### The strain along [110] under uniaxial stress at which Sr2CuI2O2 (I4/mmm) reaches a target volume per atom

The question was at which strain along [110] under uniaxial stress the volume per atom of Sr2CuI2O2 (I4/mmm) comes to 21.453 Å³, within 0.008 Å³. We answered it with LDA calculations in SIESTA. No setting other than -2.4, -1.6, -0.8 and 0 % is accessible to the calculations.

The starting point was 0 %, which gave 21.508 Å³. So far the result is too high. It is known that stretching a crystal usually gives it more volume. The search therefore moves to -0.8 %. There the value is 21.454 Å³. This lies within the tolerance of the target value. No further runs are needed.